The target is an effective hole mass of 1.74 mₑ, within 0.02 mₑ. The candidates are 14 crystals that contain nitrogen. One candidate at a time is calculated with PBE in VASP. Earlier calculations provide the band gap for all candidates. The table gives them.

| candidate | structure | band gap (eV) |
|---|---|---|
| ScInN2 | C2/c | 1.5 |
| InB2PN2 | P3m1 | 0.3 |
| ScAlGaN3 | Cmmm | 0.4 |
| Lu2ScInN4 | R3m | 0.9 |
| YAl3N4 | Pm-3m | 1.4 |
| Al3GaIn2P3N3 | Cm | 0.8 |
| Y2Sc2InN5 | I4/mmm | 0.3 |
| MgGePN | P3m1 | 1.3 |
| Sc5InN6 | P2/m | 0.5 |
| Al6GaAs6N | Imm2 | 1.0 |
| ScAl2InN4 | R-3m | 1.5 |
| Sc2AlGaIn2N6 | Pm | 1.6 |
| Sc2Al5BN8 | P3m1 | 2.7 |
| NbNO | I4_1md | 1.1 |

The choice of candidate follows a rule for crystals that contain nitrogen. In earlier results, a larger band gap mostly came with a larger effective hole mass. The first candidate is Y2Sc2InN5. Its effective hole mass comes out as 0.39 mₑ. This is below the target. The next candidate should have a larger band gap. The choice is Sc2Al5BN8 (2.7 eV), which gives 1.74 mₑ. The crystal matches the target within the tolerance. No further candidates are needed.